The task is to find, among 9 crystals that contain tantalum, a crystal with a formation energy of −0.532 eV/atom, within 0.050 eV/atom. The formation energy is computed for one candidate after another, using PBEsol in Quantum ESPRESSO. Earlier calculations provide one number per candidate, the volume per atom. The table shows them.

| candidate | structure | volume per atom (Å³) |
|---|---|---|
| Zr3Ta2CrC6 | P3m1 | 11.343 |
| Ta3RuC2 | P6_3/mmc | 12.711 |
| HfTi4Ta2VSi8 | Cmmm | 14.706 |
| MgTa2O6 | P4_2/mnm | 11.318 |
| Ta3NbC4 | Cmmm | 10.951 |
| Ta2Nb3VN6 | P3 | 10.872 |
| TaW2 | CdI2 type | 16.181 |
| TaRe2 | CdI2 type | 15.474 |
| Ta3W2N5 | P-6m2 | 10.396 |

Earlier results for crystals that contain tantalum show a trend. Those with a larger volume per atom mostly have a higher formation energy. We use this to guide the choice. A first calculation for Zr3Ta2CrC6 yields a formation energy of −0.668 eV/atom. This is too low. So we choose a crystal with a larger volume per atom: Ta3RuC2, with 12.711 Å³. It gives −0.518 eV/atom. The tolerance is met. We have found the crystal after two runs.